## Screening of crystals that contain bismuth by minimum direct gap

This section describes a search among 12 crystals that contain bismuth for a minimum direct gap of 1.1 eV, with a tolerance of 0.1 eV. Calculations are performed with r2SCAN in the unnamed code, one candidate at a time.

The volume per atom of each candidate, known from earlier calculations, is listed below.

| candidate | volume per atom (Å³) |
|---|---|
| CaLiBi (P4/nmm) | 26.50 |
| Ba2TaBiO6 (Pmm2) | 17.67 |
| LaAl2BiO6 (I-42m) | 10.81 |
| LaNiBi (half-Heusler) | 25.13 |
| VBiSe4 (Cmcm) | 31.31 |
| NaBiS2 (P-6m2) | 29.80 |
| NbBiO4 (Pnna) | 13.99 |
| Ca4Bi2O (I4/mmm) | 26.45 |
| NaBiS2 (I4_1/amd) | 23.39 |
| SrBiIO2 (Cmcm) | 23.32 |
| BiO2 (C2/c) | 14.29 |
| Ca4BiPO (I4mm) | 24.39 |

Candidates are selected using a trend found in earlier results for crystals that contain bismuth: those with a larger volume per atom mostly have a smaller minimum direct gap.

The search starts with Ca4BiPO, which gives 1.6 eV. The last result exceeds the target. A candidate with a larger volume per atom is therefore calculated: CaLiBi (26.50 Å³), which yields 1.1 eV. The search ends here, since this crystal reaches the target of 1.1 eV within the tolerance after two runs.